Locating the biaxial strain in the (001) plane at which Ni2AsPSe6 (Cm) reaches a target mean nearest-neighbour distance

We search for the biaxial strain in the (001) plane at which the mean nearest-neighbour distance of Ni2AsPSe6 (Cm) reaches 2.341 Å within 0.001 Å, using rev-vdW-DF2 calculations in VASP. The available settings are limited to -3.6, -2.4, -1.2 and 0 %.

The search begins at −3.6 %, which gives 2.337 Å. We know that stretching a crystal usually moves its atoms apart. As the present value is too low, the search continues with −1.2 % and obtains 2.346 Å.

A straight line through the last two runs reaches the target at about −2.5 %. The nearest available setting is −2.4 %, which gives 2.341 Å. This satisfies the tolerance, and the search concludes.

We summarize all of these runs in the table below, listed in the order in which they ran.

```json
[
  {"strain (%)": -3.6, "mean nearest-neighbour distance (Å)": 2.337},
  {"strain (%)": -1.2, "mean nearest-neighbour distance (Å)": 2.346},
  {"strain (%)": -2.4, "mean nearest-neighbour distance (Å)": 2.341}
]
```